# Search over pressure for a target lattice parameter a in BaClF (P4/nmm)

Below, the pressure is varied for BaClF (P4/nmm) until its lattice parameter a lies within 0.006 Å of 4.259 Å. The calculations were done in GPAW with LDA. Calculations are available only at the following settings: 0, 1.5, 3 and 6 GPa.

The search begins with a run at 0 GPa. The result is 4.298 Å.
At this point the result is too high. It is known that pressure usually shortens the lattice parameters. The search therefore continues with 3 GPa, and the value becomes 4.228 Å.
A straight line through the two latest points meets the target at roughly 1.7 GPa, so the next run is at the nearest available setting, 1.5 GPa. It yields 4.261 Å.
This meets the target within the tolerance. In total the search took three runs.